Runs in VASP with r2SCAN are used to find the pressure at which the minimum direct gap of KHf2AsO6 (Amm2) comes to 4.341 eV, to within 0.008 eV. The choice is restricted to 0, 3, 6 and 9 GPa.

A first run is made at 0 GPa. It gives 4.176 eV.

The first run used the setting at one end of the range, and its value was too low. Only settings on one side remain, so 3 GPa is next. It gives 4.234 eV.

On a linear estimate the target lies at about 8.5 GPa. The nearest setting that can be used is 9 GPa. It gives 4.339 eV.

That meets the target of 4.341 eV within the tolerance, so no further runs are needed.